This search concerns ReWSe4 (P-6m2). We want the pressure at which its volume per atom is 18.782 Å³, within 0.050 Å³. All runs use PBE+D3(BJ) in GPAW. Pick the setting from this list: 0, 1, 2 and 3 GPa. Other values cannot be run.

First we calculate at 0 GPa. This gives 19.476 Å³. The value so far is too high. Since pressure lowers the volume per atom, we move to 1 GPa. It gives 19.106 Å³. A straight line through the last two runs reaches the target at about 1.9 GPa. The nearest available setting is 2 GPa. It gives 18.811 Å³. We are close enough to 18.782 Å³ now, so we stop. In total we made three runs.

The following table gives each run from the steps above, in the order they were made.

| pressure (GPa) | volume per atom (Å³) |
|---|---|
| 0 | 19.476 |
| 1 | 19.106 |
| 2 | 18.811 |